### Search over biaxial strain in the (0001) plane for a target mean nearest-neighbour distance of MoSeS (P6_3mc)

Task: find the biaxial strain in the (0001) plane at which MoSeS (P6_3mc) has a mean nearest-neighbour distance of 2.4612 Å ± 0.0009 Å, using PBE+D3(BJ) in GPAW. Runs can be done only at 0, +0.8, +1.6 and +2.4 %.

The first run, at +1.6 %, gives 2.4547 Å.

So far the result is too low, and stretching a crystal usually moves its atoms apart. The search therefore moves to +2.4 % and obtains 2.4608 Å. That meets the target 2.4612 Å within the tolerance. Search complete after two runs.